Our question is simple to state: what pressure brings the lattice parameter b of Cs3I2Br (C2/m) to 6.26 Å, to within 0.02 Å? Calculations with PBEsol in VASP will tell us. Runs are available at 0, 1.5, 3 and 6 GPa and at no other settings.

Our starting point is 6 GPa, which gives 5.79 Å. The result is too low, and pressure usually shortens the lattice parameters. Following that, we choose 1.5 GPa for the next run and obtain 6.08 Å. Drawing a straight line through the last two results, we expect the target near −1.3 GPa. We run at 0 GPa, the closest setting we can use, and get 6.26 Å. That result is close enough to 6.26 Å, and we can stop.